# Searching crystals of space group I-4 for a target width of the top valence band

This page records a search among 8 crystals of space group I-4 for a width of the top valence band of 0.51 eV, with a tolerance of 0.02 eV. Each candidate is calculated in turn with PBEsol in the unnamed code. Earlier calculations give the following volumes per atom for the candidates.

\begin{tabular}{lr}
\hline
candidate & volume per atom (Å³) \\
\hline
CdIn2Te4 & 34.47 \\
BAsO4 & 11.53 \\
ZnCu2GeS4 & 18.18 \\
AlPO4 & 15.65 \\
In2HgTe4 & 34.41 \\
Al2CdS4 & 22.11 \\
CdGa2Se4 & 25.25 \\
CdGa2Te4 & 31.38 \\
\hline
\end{tabular}

Previous results for crystals of space group I-4 point to a trend: a larger volume per atom mostly comes with a larger width of the top valence band. The search follows this trend. We start with CdIn2Te4, which gives 1.03 eV. The result is too high. Choosing a smaller volume per atom, we take ZnCu2GeS4, whose volume per atom is 18.18 Å³, and get 0.99 eV. This is above the target, so we move to a crystal with a smaller volume per atom, namely BAsO4 (11.53 Å³), which gives 0.50 eV. The result meets the target of 0.51 eV, so this is the crystal we wanted.